Here I looked for the strain along [001] under uniaxial stress that gives MoP2 (C2/m) a transverse strain of -0.31 %, allowing a deviation of 0.07 %. All runs used PBEsol in the unnamed plane-wave code. One thing to be aware of is that the setting cannot be varied freely. Runs are possible at -2.4, -1.2, +1.2 and +2.4 % and at no other values.

At -2.4 %, the starting point, the result is 0.73 %.
The current result is too high, and a crystal that is stretched in one direction usually shrinks across it. Putting those two together, the next setting to try was +1.2 %. It gave -0.32 %.
That is close enough to -0.31 %, so no further runs were needed.